The question for In6TeSe3S2 (single layer) is which share of In replaced by Al puts its lattice parameter a at 6.688 Å, allowing 0.030 Å either way. We find out with SevenNet-0 calculations in SevenNet 0.13.0. The settings available for the runs were 0, 16.7, 66.7, 83.3 and 100 %, and no others.

At 0 %, the first calculation gives 7.067 Å.

With the first run at an extreme setting and its value too high, every remaining setting lies on one side of it. Of these, we take 66.7 % next, and it gives 6.702 Å. That is close enough to the target of 6.688 Å, and the search stops after two runs.